I looked for a crystal among 8 crystals that contain copper whose transverse speed of sound is 2.028 km/s, allowing 0.040 km/s either way, using PET-OMat-S in UPET on one candidate at a time.

The mean nearest-neighbour distance of each candidate is known from earlier calculations:

```
candidate   structure  mean nearest-neighbour distance (Å)
CoNi4Cu5        P-6m2                                 2.50
CuRhO2           R-3m                                 1.90
Cu7Rh           Fm-3m                                 2.58
V3Cu            Pm-3n                                 2.42
Cu12Sn3Sb        Pmm2                                 2.62
LiMn2CuO4         P-1                                 1.85
Fe2CoCu        I4/mmm                                 2.49
GaCuHg2Te4        I-4                                 2.68
```

Earlier results for crystals that contain copper show that those with a larger mean nearest-neighbour distance mostly have a lower transverse speed of sound. I use this to guide the choice.

The first run, on GaCuHg2Te4, gives 1.620 km/s. The value falls short, so the next candidate is V3Cu, with the smaller mean nearest-neighbour distance of 2.42 Å. I get 3.208 km/s. Going by a straight line through the last two results, the target lies near a mean nearest-neighbour distance of 2.61 Å. The closest remaining candidate is Cu12Sn3Sb, at 2.62 Å, which gives 1.961 km/s. Drawing a straight line through the two most recent results, the target corresponds to a mean nearest-neighbour distance of roughly 2.61 Å. Of the candidates left, Cu7Rh (2.58 Å) is nearest, and its result is 2.383 km/s. This entry ends the search. Judging by the computed values and the rule I followed, the target crystal would need a mean nearest-neighbour distance from 2.58 Å to 2.62 Å. I could not find an untried candidate within those bounds. Of all results, Cu12Sn3Sb's 1.961 km/s was the closest.